Finding the thickness of a film with (11-20) faces that gives Ni2AsP (P-6m2) a set mean nearest-neighbour distance

We calculate the mean nearest-neighbour distance of Ni2AsP (P-6m2) with LDA in CP2K at several values of the thickness of a film with (11-20) faces until it equals 2.223 Å within 0.002 Å. Runs can be made at 3.5, 5.2, 7 and 8.7 Å only.

Start at 3.5 Å, which gives 2.202 Å. Since the first run, at an end setting, already gave a value that is too low, only one side is left. Next: 5.2 Å, giving 2.223 Å. The result is close enough to 2.223 Å, so the search is complete after two runs.